Finding the share of S replaced by Te that gives Cs2HgS2 (Pbam) a chosen density

At which share of S replaced by Te does the density of Cs2HgS2 (Pbam) come to 5.13 g/cm³, within 0.01 g/cm³? The following runs with PBEsol in GPAW settle this. The workflow can run calculations only at 0, 25, 50, 75 and 100 %.

The search begins with a run at 75 %, which gives 5.08 g/cm³. The result lies below the target. A second run at 25 % is needed to find the direction, and it gives 4.96 g/cm³. Drawing a straight line through the last two results, we expect the target near 96 %. We run the closest available setting, 100 %, and get 5.13 g/cm³. That is close enough: 5.13 g/cm³ at 100 %. The search is finished after three runs.